You wanted to know at which pressure Zr3HfS8 (P-4m2) has a volume per atom of 19.6 Å³, to within 0.1 Å³. I ran PBEsol in VASP 6.6.1 at several settings to find out. The setup allows runs at 0, 1.5, 3 and 6 GPa, but not at any other setting.

At 6 GPa, the first result was 18.9 Å³. With the current value too low, and given that pressure lowers the volume per atom, the sensible next step was 3 GPa. It produced 19.4 Å³. From a linear estimate through the last two runs, the target should be at about 1.8 GPa. At 1.5 GPa, the nearest available setting, the result was 19.6 Å³. That was close enough, so the search ended after three runs.